At what biaxial strain in the (0001) plane does the mean nearest-neighbour distance of ZnTe (wurtzite) reach 2.6582 Å, to within 0.0006 Å? This is answered with a series of r2SCAN calculations in VASP. The workflow supports runs at the following settings only: -1.2, 0, +1.2 and +2.4 %.

We start at 0 %, which gives 2.6467 Å. Because stretching a crystal usually moves its atoms apart and the current value is too low, the workflow selects +1.2 % as the next setting. It returns 2.6562 Å.

The change was in the right direction but too small, so we go further, to +2.4 %, which yields 2.6578 Å. This meets the target of 2.6582 Å within the tolerance, which concludes the search.

Each run discussed in this section appears in the table below, listed in the order in which it was made.

<table>
<tr><th>strain (%)</th><th>mean nearest-neighbour distance (Å)</th></tr>
<tr><td>0</td><td>2.6467</td></tr>
<tr><td>1.2</td><td>2.6562</td></tr>
<tr><td>2.4</td><td>2.6578</td></tr>
</table>